Search over thickness of a film with (0001) faces for GeO2 (P3_121). Target minimum direct gap: 3.12 eV within 0.02 eV. Each run is an LDA calculation in Quantum ESPRESSO 7.5. The choice is limited to 5.6, 7.5, 9.4 and 11.2 Å. Runs at other settings are not possible.

Starting point: 7.5 Å. Result: 2.98 eV. Below target. With one point the trend is unknown, so 5.6 Å is tried next. Result: 2.22 eV.

That step went the wrong way. Turning back to 9.4 Å gives 3.06 eV. The change was in the right direction. A further step to 11.2 Å gives 3.11 eV. The value is within the tolerance. The target was 3.12 eV. Runs made: four runs.